We wish to determine the number of layers for which SnSe2 (CdI2 type) has a minimum direct gap of 1.122 eV, allowing a tolerance of 0.010 eV. Each trial is a calculation with PBE, carried out in FLEUR. The geometries were not optimized anew: they had been relaxed beforehand with PBE+D3(BJ). The admissible settings for a run are 1, 2, 3 and 5 layers. No other values can be treated.

The calculation at 3 layers, our starting point, gives 0.919 eV. The value falls short of the target, but one run does not tell us which way to proceed. We therefore try 2 layers, which gives 0.929 eV. The last step went in the right direction but not far enough, so we go further, to 1 layer. This gives 1.117 eV. This agrees with the target within the tolerance, and the search concludes.